# Finding the pressure that gives HfW3Mo2N6 (P-3m1) a target lattice parameter a

We look for the pressure at which HfW3Mo2N6 (P-3m1) has a lattice parameter a of 2.8321 Å, within 0.0020 Å, and run PBEsol calculations in GPAW 26.7.0 to find it. For this question, the data set offers runs at 0, 4, 8 and 16 GPa and nowhere else.

At 0 GPa, the first calculation yields 2.8551 Å.
The current value is too high, and pressure usually shortens the lattice parameters. The search therefore continues with 8 GPa, where it finds 2.8329 Å.
This lies within the tolerance, so the search stops.